Among 10 silicon-doped crystals, I want one whose substitution energy is 0.5 eV, within 0.1 eV. I run PET-OMat-S in UPET, one candidate after another. Each candidate's change in volume per atom, taken from earlier calculations, is shown below.

```
candidate   crystal structure                                                              defect  change in volume (%)
MnRhSb           half-Heusler                                          Si-doped, cell of 24 atoms                  -2.1
Ti2AlN               P6_3/mmc                                          Si-doped, cell of 32 atoms                  -0.9
Al3Ga2Sb5                  C2                                          Si-doped, cell of 30 atoms                  -0.2
Al5Ga2As7                  C2                                          Si-doped, cell of 28 atoms                  -0.5
Ga2In3AsP4                R3m                                          Si-doped, cell of 30 atoms                   0.4
AlBN2                    P3m1  Si-doped, −2% biaxial strain in the (0001) plane, cell of 32 atoms                  -0.4
RbMgBO3              P6_3/mmc                                          Si-doped, cell of 36 atoms                   3.5
AlGa2InP4               P-42m                                          Si-doped, cell of 32 atoms                  -0.7
Ge                    diamond                                          Si-doped, cell of 32 atoms                  -0.6
GaAl3As4                 P2/m                                          Si-doped, cell of 32 atoms                  -0.3
```

For silicon-doped crystals, I know from earlier results that the substitution energy is mostly higher when the change in volume per atom is larger. I pick candidates accordingly.

Si-doped Ge comes first. It gives 0.1 eV.

Too low a result was obtained, and the next candidate, Si-doped Al3Ga2Sb5, was picked for its larger change in volume per atom of -0.2 %. Its result is 1.0 eV.

A straight line through the last two results puts the target at a change in volume per atom of about -0.4 %. Of those left, Si-doped AlBN2 comes nearest, at -0.4 %. It gives 0.5 eV.

That is the crystal sought. I needed three runs to find it.